### Which of the crystals of space group P-4m2 that contain nitrogen has the wanted volume per atom

This exercise looks for a volume per atom of 10.79 Å³, within 0.60 Å³, among 13 crystals of space group P-4m2 that contain nitrogen. Candidates are run one after the other with PBEsol in the unnamed plane-wave code.

The following table gives the known mean atomic mass for each candidate.

```
candidate    mean atomic mass (u)
Ga2PN                          46
ZnGaN2                         41
Ga2AsN                         57
ZrTlCuN2                       77
TlCuSnN2                       83
Mn3AgN                         57
Gd2I2NCl                      103
Y2I2NCl                        80
Cd2Co3Ni3N2                    61
RbAlCuN2                       41
AlGa7N8                        39
Bi2I2NCl                      120
In2AsN                         80
```

For crystals of space group P-4m2 that contain nitrogen, earlier results link a higher mean atomic mass to a larger volume per atom in most cases. The choice of candidates follows this rule. For TlCuSnN2, the first candidate, the calculation gives 17.65 Å³. The result exceeds the target. We pick a crystal with a lower mean atomic mass, Mn3AgN at 57 u, and obtain 11.55 Å³. Since the value is above the target, the next choice is Ga2PN, whose mean atomic mass is lower at 46 u. The result is 15.38 Å³. With Ga2PN the result got worse, contrary to the rule of thumb. This shows that the mean atomic mass is only a rough guide. We continue. Since the value is above the target, the next choice is AlGa7N8, whose mean atomic mass is lower at 39 u. The result is 11.26 Å³. This is the crystal the search was looking for.